## Strain along [100] under uniaxial stress required for a target mean nearest-neighbour distance in Sr3Ti2SnO9 (P4/mmm)

The question considered is which strain along [100] under uniaxial stress brings the mean nearest-neighbour distance of Sr3Ti2SnO9 (P4/mmm) to 2.1315 Å, with a tolerance of 0.0010 Å. It is answered by PBE calculations in VASP. The search is restricted to the computed settings, namely -2.4, -1.2, 0, +1.2 and +2.4 %.

At 0 %, the initial calculation yields 2.1401 Å. As stretching a crystal usually moves its atoms apart, and the value obtained so far was too high, the search continued with -1.2 %. The result was 2.1339 Å. The last step moved in the right direction but not far enough. The next run, at -2.4 %, gives 2.1279 Å. No setting meets the tolerance. The target of 2.1315 Å lies between the results for the neighbouring settings -2.4 % and -1.2 %, but neither is close enough. The closer of the two is -1.2 %, with 2.1339 Å. A straight line between the two results reaches the target at about -1.7 %.